Finding the biaxial strain in the (0001) plane that gives TaSiC2 (P3m1) the wanted strain normal to the plane

The goal is a strain normal to the plane of 0.650 % for TaSiC2 (P3m1), within 0.100 %. We vary the biaxial strain in the (0001) plane and calculate each setting with PBEsol in VASP 6.6.1. Only -2.4, -1.2, +1.2 and +2.4 % are available as settings for the runs.

Starting at -2.4 %, we obtain 1.340 %. So far the result is too high. We know that a crystal that is stretched in a plane usually gets thinner across it, so the next run uses -1.2 % and gives 0.665 %. That is within the tolerance, so no further runs are needed.